We searched 11 crystals that contain sulfur for one with an effective electron mass of 0.256 mₑ (within 0.020 mₑ). Candidates were calculated one after another with LDA in CP2K. All calculations started from structures that had been relaxed with PBE+D3(BJ). Values of band gap for all candidates were available from earlier calculations:

```
candidate      structure  band gap (eV)
InS                 C2/m          0.566
AlGa9In2Se3S9       P31m          0.992
In2SeS             P-3m1          0.308
GaInSeS               Pm          0.450
Al2AsPSe4S4          P-4          1.136
GaInSeS              R3m          0.496
Al3Ga5Se6S2         P3m1          0.805
ScHS2             Cmc2_1          0.949
Ga3Se2S               Cm          0.713
SiSn3S8             C2/m          0.859
Sn2SeS3           Pmc2_1          0.486
```

For crystals that contain sulfur, earlier results indicated that the effective electron mass is mostly larger where the band gap is larger. The choice was guided by this. The first candidate was Al2AsPSe4S4, and its effective electron mass came out as 0.992 mₑ. Since the result was too high, we chose GaInSeS (Pm), with a smaller band gap (0.450 eV). Its result was 0.091 mₑ. Joining the last two results by a straight line gave a band gap of about 0.576 eV. We took InS, the nearest remaining candidate at 0.566 eV, and got 0.257 mₑ. So this was the crystal in question, found after three runs.